This memo records a search for the share of V replaced by W at which V (bcc) reaches a volume per atom of 15.8 Å³, give or take 0.1 Å³. All runs use PBEsol in VASP 6.6.1. The settings open to me are 0, 25, 50, 75 and 100 %. Nothing in between can be run.

The first run, at 50 %, gives 14.2 Å³. This is below the target, but one run alone does not show the trend. The second run, at 75 %, gives 15.0 Å³. From the last two runs, a linear estimate points to about 100 %, so I chose 100 % as the nearest available setting. It gives 15.7 Å³. That meets the target within tolerance. I ended the search after three runs.